# The pressure that gives ScGaIn2N4 (Cm) a chosen lattice parameter c

The lattice parameter c of ScGaIn2N4 (Cm) should come to 5.8472 Å, within 0.0050 Å. The pressure that achieves this is sought with PBEsol in VASP. The available settings are 0, 2.5, 5 and 7.5 GPa, and nothing in between can be run.

At 0 GPa, the first result is 5.9394 Å. So far the result is too high, and pressure usually shortens the lattice parameters. That points to 2.5 GPa, which gives 5.9072 Å.

Drawing a straight line through the last two results puts the target at about 7.2 GPa. The run at 7.5 GPa, the nearest setting, gives 5.8485 Å. Here the search ends, since the result is within the tolerance.